A search of crystals that contain magnesium for a specified band gap

Using PBE0@PBE in GPAW, the band gap is calculated for one candidate after another, in order to find which of 16 crystals that contain magnesium reaches 4.9 eV within 0.2 eV. Prior to the calculations, each crystal structure had been relaxed with PBE.

The following table gives the mean atomic mass of all candidates, as known beforehand.

```
candidate   structure  mean atomic mass (u)
MgHg3S4          Amm2                    94
MgZnO2           C2/c                    30
MgSnSeS           R3m                    64
MgZn2O3          P3m1                    34
Mg2ZnAsP         P3m1                    44
Mg2B2O5           P-1                    17
KLaMgTeO6       F-43m                    43
MgCd2HgTe4       Amm2                   120
CaMg2Sb2        P-3m1                    66
MgZn3O4          P3m1                    36
Mg4ZrN4         P-43m                    27
MgCO3            R-3c                    17
MgZnSeS           R3m                    50
MgHfAl2O6         R32                    35
MgCd3Se4         P3m1                    85
Mg2PBr            R3m                    40
```

The choice is guided by earlier results for crystals that contain magnesium: where the mean atomic mass is higher, the band gap mostly takes a smaller value.

The first candidate is MgHfAl2O6, whose band gap comes out as 6.2 eV.

As the value exceeds the target, the next candidate should have a higher mean atomic mass. This is MgZnSeS, at 50 u, which gives 3.3 eV.

A straight line through the last two results puts the target at a mean atomic mass of about 42 u. Of the crystals left, KLaMgTeO6 comes nearest, with 43 u. It gives 4.8 eV.

The result matches the target of 4.9 eV within the tolerance, so this crystal is the one looked for, found after three runs.